## Which of the strontium-doped crystals reaches a wanted change in volume per atom

Among 11 strontium-doped crystals, I search for a change in volume per atom of 3.22 % within 0.10 %, using PBEsol in the unnamed code for one candidate after another. The distance to the site's neighbours of each candidate is known from earlier calculations and is listed below.

| candidate | crystal structure | defect | mean distance to neighbours (Å) |
|---|---|---|---|
| CaPd5 | P6/mmm | Sr-doped, +1.6% biaxial strain in the (0001) plane, cell of 36 atoms | 3.344 |
| CaHf2PbO6 | Imm2 | Sr-doped, cell of 40 atoms | 2.536 |
| La | fcc | Sr-doped, cell of 36 atoms | 3.774 |
| Ba2MgAs2 | Cmc2_1 | Sr-doped, cell of 30 atoms | 3.249 |
| MoP | WC type | Sr-doped, cell of 36 atoms | 2.622 |
| LaYO3 | R32 | Sr-doped, cell of 30 atoms | 2.516 |
| YTaO4 | P2/c | Sr-doped, cell of 24 atoms | 2.489 |
| La3NbO7 | Pnma | Sr-doped, cell of 44 atoms | 2.554 |
| LaN3O6 | R3m | Sr-doped, cell of 50 atoms | 2.647 |
| Ba2ScNbO6 | Fm-3m | Sr-doped, cell of 40 atoms | 2.312 |
| K2NbSbO6 | Pmm2 | Sr-doped, cell of 40 atoms | 2.769 |

My choice was guided by earlier results for strontium-doped crystals. In these, a larger distance to the site's neighbours mostly comes with a smaller change in volume per atom.

For Sr-doped CaPd5, the first candidate, I get 0.12 %. To bring the value up, I pick Sr-doped LaYO3, with a smaller distance to the site's neighbours (2.516 Å), and get 1.67 %. Since the value is below the target, I choose Sr-doped Ba2ScNbO6, whose distance to the site's neighbours is smaller at 2.312 Å. Its result is 4.09 %. A straight line through the last two results puts the target at a distance to the site's neighbours of about 2.385 Å. Of the remaining candidates, Sr-doped YTaO4 comes nearest (2.489 Å), and it gives 3.17 %. It matches the target of 3.22 %, so the search ends with this crystal.